The band gap of 11 crystals of space group Pm is not yet known. One with 1.0 eV, within 0.1 eV, is wanted. They are calculated one at a time with PBE+D3(BJ) in GPAW. The geometries come from an earlier relaxation with PBE. The mean atomic mass of each candidate is already known:

```
candidate   mean atomic mass (u)
GeSn4Pb3                  146.13
AlGa2InSb4                 96.04
Zn7HgSe8                   80.63
Si3GeSn4                   78.97
GaAlN2                     31.18
In4As2PN                   81.76
Cu9Ag3Sn4                  85.65
Zn7HgS8                    57.17
Zn7HgSe4S4                 68.90
Sr2AlIn3S8                 57.37
Si5GeN8                    23.22
```

The candidates are crystals of space group Pm. In earlier results for such crystals, a higher mean atomic mass mostly went with a smaller band gap. This rule guides the search. The first calculation, for Zn7HgSe8, gives 0.7 eV. The result lies below the target. Next is Zn7HgSe4S4, with a lower mean atomic mass of 68.90 u. It gives 1.0 eV. This crystal is the one sought. No further candidates need checking.